Here the question was which of 11 crystals that contain molybdenum reaches a Debye temperature of 569.2 K, to within 10.0 K. The candidates were done one after another with PET-MAD-S 1.6 in UPET. What we did know from the start is the mean atomic mass of each crystal:

| candidate | structure | mean atomic mass (u) |
|---|---|---|
| NbWMo2 | Cmm2 | 117.2 |
| Mo2Si3Ge | Amm2 | 58.1 |
| WMoC | P3m1 | 97.3 |
| Mo3Si5C8 | P3m1 | 32.8 |
| NbMo2N3 | P6_3/mmc | 54.5 |
| Ti2NbMoC4 | P2/m | 41.6 |
| ZrWMoN3 | Cmc2_1 | 68.8 |
| TiMoN2 | Imm2 | 43.0 |
| AlMo3 | P4/mmm | 78.7 |
| W2MoC3 | R32 | 83.3 |
| WMoN2 | P3m1 | 77.0 |

Earlier results for crystals that contain molybdenum show that those with a higher mean atomic mass mostly have a lower Debye temperature. That gives a sensible way to choose which candidate to try.

1. I started with NbMo2N3, which gives 690.8 K.
2. The result is above the target. I therefore moved to a crystal with a higher mean atomic mass, namely WMoN2 (77.0 u), which gives 362.1 K.
3. A linear estimate from the last two runs gives a mean atomic mass of roughly 62.8 u. The nearest crystal still available is Mo2Si3Ge (58.1 u), with a result of 676.7 K.
4. A straight line through the last two results puts the target at a mean atomic mass of about 64.6 u. Of the crystals left, ZrWMoN3 comes nearest (68.8 u), and it gives 563.0 K.

That is close enough to 569.2 K, so the search stops with this crystal.